### Search over thickness of a film with (001) faces for the band gap of ThS2 (Pnma)

ThS2 (Pnma), band gap. Want 3.72 eV, within 0.08 eV. Will scan thickness of a film with (001) faces. HSE03 calculations in VASP. Relaxation was done separately, with PBEsol. The available settings are 4.3, 8.6, 12.8 and 17.1 Å. Nothing in between can be run.

First calculation at 12.8 Å gives 2.20 eV. Too low. Probe at 4.3 Å to find the direction. It gives 3.87 eV. Target lies between the results at 4.3 Å and 12.8 Å. Next: 8.6 Å, in between. It gives 3.67 eV. The result is within the tolerance. The search is finished after three runs.